This section searches 10 crystals that contain aluminium for one with a formation energy of −0.09 eV/atom within 0.01 eV/atom. Each candidate's formation energy is calculated in turn with LDA, using GPAW. The search is guided by the mean atomic mass, which is already known for all candidates:

| candidate | mean atomic mass (u) |
|---|---|
| ScAlN2 (C2/m) | 25.0 |
| TiTaAl4 (Amm2) | 56.1 |
| Ta2NbAl9 (C2/m) | 58.1 |
| AlNiCu (Imm2) | 49.7 |
| Al2Co (antifluorite) | 37.6 |
| LaAl4 (I4/mmm) | 49.4 |
| AlCu3 (P4/mmm) | 54.4 |
| AlAgRhRu (F-43m) | 84.7 |
| AlGaSbAs (R3m) | 73.3 |
| AlGaBAs3 (P3m1) | 55.4 |

Among crystals that contain aluminium, a higher mean atomic mass has mostly gone with a higher formation energy in earlier results. This trend is used to choose which candidate to try.

The search starts with ScAlN2, which gives −1.87 eV/atom.

With the value below the target, a candidate with a higher mean atomic mass is needed, and AlAgRhRu (84.7 u) gives −0.04 eV/atom.

A straight line through the two most recent results gives an estimated mean atomic mass of 83.1 u for the target. AlGaSbAs, whose mean atomic mass of 73.3 u is the nearest available, gives −0.21 eV/atom.

On the basis of the search rule and the values obtained, the required mean atomic mass lies between 73.3 u and 84.7 u. None of the candidates not yet calculated has a mean atomic mass in this interval, and the search therefore stops here. The nearest value obtained was −0.04 eV/atom, for AlAgRhRu.